The task is to find, among 13 crystals that contain silicon, one with a minimum direct gap of 2.778 eV ± 0.100 eV. Candidates are calculated one after another with PBE in VASP 6.6.1.

Before the search starts, the formation energy of the candidates is already available from earlier calculations. The values are collected here.

```
candidate  structure  formation energy (eV/atom)
Si3Pb2C5          Cm                        0.55
SiGe2SnS5         Cm                       -0.25
Si2SnC3           Cm                        0.21
TiSiO4           I-4                       -2.92
SiGeSn2O8        R3m                       -1.66
Si2GeSnO8       Cmm2                       -2.04
ZrSi3O8         P3m1                       -2.86
SiS2          P6_222                       -0.39
ZrSiSn2O6       Amm2                       -2.23
Mg2SiSnO6         Cm                       -2.24
HfSiN2O         P2_1                       -1.83
ZrHf2SiO8       Cmm2                       -3.18
Hf3SiO8         Pmm2                       -3.11
```

Among crystals that contain silicon, a higher formation energy has mostly gone together with a smaller minimum direct gap in earlier results. The search uses this as a guide.

Candidate 1 is ZrSiSn2O6, giving 2.040 eV.

The result lies below the target, which points to a lower formation energy. The next candidate is Hf3SiO8, with -3.11 eV/atom, and it gives 2.793 eV.

With this the search is complete. This crystal meets the target of 2.778 eV within the tolerance.